# A search of crystals that contain titanium for a given Debye temperature

We look for a Debye temperature of 392.28 K, within 20.00 K, among 10 crystals that contain titanium. Each candidate gets its own optB88-vdW calculation in SIESTA.

The volume per atom of every candidate has been calculated before. These values appear in the table.

| candidate | volume per atom (Å³) |
|---|---|
| TiTaN2 (Imm2) | 10.429 |
| TiMnCo2 (Heusler) | 12.366 |
| TiO2 (P4_2/mnm) | 10.608 |
| TiPt3 (Cu3Au type) | 15.438 |
| Ba2TiPbO6 (Fm-3m) | 14.686 |
| TiZnNi2 (Pmmm) | 12.598 |
| TiCo2Sn (Heusler) | 14.096 |
| ZrTiN2 (P4/mmm) | 11.071 |
| TiZn3 (Cu3Au type) | 14.833 |
| TiN (rock salt) | 9.627 |

Earlier work on crystals that contain titanium links volume per atom to Debye temperature. A larger volume per atom mostly comes with a lower Debye temperature. The choice of candidates follows this.

The first candidate is TiTaN2. Its Debye temperature comes out at 657.26 K.

Above target. We move to a larger volume per atom and calculate TiZnNi2, at 12.598 Å³. This gives 397.48 K.

This is within the tolerance. The search is complete.